Our target is a uniaxial stress of -0.4 GPa for CsScMo2O8 (P-3m1), within 0.1 GPa. We vary the strain along [1-100] under uniaxial stress and calculate each setting with r2SCAN in the unnamed code. At present the workflow accepts just the settings -1, -0.5, +0.5 and +1 %.

The first run, at -1 %, gives -0.6 GPa.

The result so far is too low. Since more stretching needs more tensile stress, the search moves to +0.5 %, which gives 0.3 GPa.

A straight line through the last two runs reaches the target at about -0.67 %. The nearest available setting is -0.5 %, and it gives -0.3 GPa.

This falls within the tolerance, which completes the search in three runs.